At which share of Ta replaced by Nb does the volume per atom of TaGe2 (P6_222) come to 16.211 Å³, within 0.007 Å³? We find out with MACE-MPA-0 in MACE. The runs exist for 0, 33.3, 66.7 and 100 %, and for no other settings.

At 100 % the calculation gives 16.316 Å³. The first run used a setting at one end of the range and gave a value that is too high. Only settings on one side remain. The next run therefore uses 66.7 %, which gives 16.272 Å³. A straight line through the last two runs reaches the target at about 21 %. The nearest available setting is 33.3 %. It gives 16.233 Å³. The linear estimate from the last two runs is about 14 %. The nearest setting we can use is 0 %. The result is 16.196 Å³. No setting meets the target of 16.211 Å³. The settings 0 % and 33.3 % are neighbours, and the target lies between their results. Neither result falls within the tolerance. The closest is 0 %, with 16.196 Å³. A straight line between the two results reaches 16.211 Å³ at about 13 %.